The in-plane stress of BaNi2P2 (I4/mmm) should come to 2.09 GPa (tolerance 0.20 GPa). The biaxial strain in the (001) plane is varied, and each setting is calculated with PBEsol in SIESTA. Runs can be done only at -2, -1, +1 and +2 %.

Starting at -1 %, the calculation gives -1.06 GPa.

So far the value is too low. Known from physics: more stretching needs more tensile stress. Next run uses +1 % and gives 1.04 GPa.

On a linear estimate the target lies at about +2.0 %. The closest setting that can be run is +2 %: 2.19 GPa.

Close enough to 2.09 GPa. Stopped after three runs.